### Substitution energy as a selection criterion for gallium-doped crystals

This section describes a search among 10 gallium-doped crystals for a substitution energy of 0.208 eV, with a tolerance of 0.040 eV. Calculations are performed with PBE in the unnamed code, one candidate at a time. The following table lists the change in volume per atom of every candidate, as known from earlier calculations.

```
candidate,crystal structure,defect,change in volume (%)
TiSiGe,F222,"Ga-doped, cell of 36 atoms",0.137
TiMoSi,Ima2,"Ga-doped, cell of 24 atoms",0.737
Co4NiSi10,R-3m,"Ga-doped, cell of 45 atoms",0.571
MoSiC2,P6_3mc,"Ga-doped, cell of 32 atoms",1.185
Ge,R-3,"Ga-doped, cell of 32 atoms",-0.337
Si4GeC3,P-43m,"Ga-doped, cell of 64 atoms",0.360
SiC,P6_3mc,"Ga-doped, cell of 32 atoms",1.247
Al4Cu3,C2/m,"Ga-doped, cell of 35 atoms",0.173
Sr3LaSi8,R32,"Ga-doped, cell of 24 atoms",0.722
Ba2MnO3,C2/c,"Ga-doped, cell of 24 atoms",-0.573
```

In earlier results for gallium-doped crystals, the substitution energy is mostly higher when the change in volume per atom is larger. The selection of candidates is based on this.

A first calculation is made for Ga-doped Si4GeC3, yielding 0.862 eV.

This result is above the target, so a crystal with a smaller change in volume per atom is taken next: Ga-doped Ge, whose change in volume per atom is −0.337 %. It gives 0.081 eV.

A larger change in volume per atom is sought in the next candidate because the last result lies below the target. This leads to Ga-doped TiSiGe, with 0.137 %, which gives 0.148 eV.

The last result falls short of the target. A candidate with a larger change in volume per atom is therefore calculated: Ga-doped Al4Cu3 (0.173 %), which yields 0.186 eV.

This crystal is therefore accepted as the one looked for, and the search is concluded.